## Finding the pressure that gives MgZnCd2Te4 (Pm) the wanted mean nearest-neighbour distance

Goal: find the pressure at which MgZnCd2Te4 (Pm) has a mean nearest-neighbour distance of 2.705 Å, give or take 0.005 Å. Method: r2SCAN in VASP 6.6.1. The settings we could run are 0, 1.5, 3, 4.5 and 6 GPa. Nothing in between was computed.

The first calculation, at 4.5 GPa, gives 2.658 Å.
The value so far is too low. Since pressure usually brings the atoms closer together, the next run goes to 1.5 GPa, which gives 2.706 Å.
Good enough. The search ends here, after two runs in total.